Screening crystals that contain tantalum for a target formation energy

Goal: among 10 crystals that contain tantalum, find one with a formation energy of -0.84 eV/atom within 0.10 eV/atom. The formation energy is computed with PBEsol in VASP for one candidate after another.

The candidates and their volumes per atom, taken from earlier calculations, are listed below.

```
candidate    structure  volume per atom (Å³)
Ta4NbMo3C4          Pm                 13.12
TaPt            P4/nmm                 16.43
Ta2NbW2C5         R-3m                 10.69
TaWMoP3            P-6                 14.63
TaWN            P4/nmm                 12.29
Zr2TaNbC2N2         Pm                 11.46
Ta2Te2Se9         Fdd2                 26.60
TaAlO4            Cmmm                 10.35
LuHf2TaO8          I-4                 11.17
TaMn              Cmmm                 14.17
```

Earlier results for crystals that contain tantalum show that those with a larger volume per atom mostly have a higher formation energy. I used this to guide the choice.

Starting with TaAlO4, I obtain a formation energy of -2.98 eV/atom.

Below the target, so next comes TaPt, whose volume per atom is larger at 16.43 Å³. It gives -0.62 eV/atom.

From the last two runs, a straight line reaches the target at a volume per atom of about 15.86 Å³. I took TaWMoP3 (14.63 Å³), the nearest one left, and got -0.76 eV/atom.

That matches the target of -0.84 eV/atom, and the search ends after three runs.